Which of the films that contain germanium has the wanted ionisation energy

Using HSE06@PBE in GPAW 26.7.0, we calculate the ionisation energy of candidates from a set of 14 films that contain germanium, one at a time, until one lies within 0.2 eV of 7.1 eV. We did not relax the structures with the same method. They had already been relaxed with PBEsol. From earlier calculations we already know the band gap of every candidate. The values are collected here:

| candidate | crystal structure | film | band gap (eV) |
|---|---|---|---|
| SiGeO4(110) | I4_1md | 8.6 Å | 4.9 |
| CdGeP2(110) | I-42d | 10.1 Å | 1.6 |
| Ge2TeS(11-20) | R3m | 8.0 Å | 1.2 |
| Ge2N2O(110) | Cmc2_1 | 19.7 Å | 3.5 |
| ZrGeO4(001) | I4_1/a | 10.5 Å | 5.8 |
| SiGeN2O(001) | P2_1 | 19.3 Å | 4.3 |
| Si4GeSn(010) | Imm2 | 6.0 Å, H-capped | 1.8 |
| SiGeSn2O8(100) | Cmm2 | 9.6 Å | 2.6 |
| Ge3TeSeS(010) | Cm | 7.9 Å | 1.2 |
| Si3GeCl(010) | – | 13 Å, H-capped, Cl at the surface | 1.1 |
| Ge5Te4S(010) | Cm | 6.1 Å | 0.8 |
| Li4SiGeO6(010) | Cm | 4.7 Å | 5.8 |
| GePbSeS(010) | Pmn2_1 | 11.5 Å | 1.0 |
| InAgGe2O6(11-20) | R-3 | 5.2 Å | 2.5 |

Within films that contain germanium, earlier results link the two properties. Crystals with a larger band gap mostly have a higher ionisation energy, and we pick the next candidate with this in mind.

First we calculate SiGeN2O(001) and get 7.5 eV.

That is too high, so we move to a crystal with a smaller band gap: Ge2N2O(110), at 3.5 eV. It gives 7.6 eV.

The result for Ge2N2O(110) breaks the rule of thumb, a reminder that the band gap is not the only factor. The search continues. To bring the result down, we choose InAgGe2O6(11-20), whose band gap of 2.5 eV is smaller. Its result is 7.0 eV.

Its value is close enough to 7.1 eV, which makes it the crystal we wanted. The search took three runs.